Which strain along [001] under uniaxial stress brings the mean nearest-neighbour distance of HfTiNb2N4 (P2/m) to 2.1615 Å, within 0.0004 Å, can be answered with PBEsol calculations in VASP, and that is what was done here. Runs are only possible at -1, -0.5, 0, +0.5 and +1 %, so the answer has to come from one of those settings.

The search begins at +1 %, which gives 2.1645 Å. At this point the result is too high. We know that stretching a crystal usually moves its atoms apart, so the search moves to +0.5 %, and that run gives 2.1632 Å. From a straight line through the last two runs, the target should be met at around -0.15 %. The closest setting is 0 %, and it gives 2.1613 Å. This is close enough to the target of 2.1615 Å, and the search ends after three runs.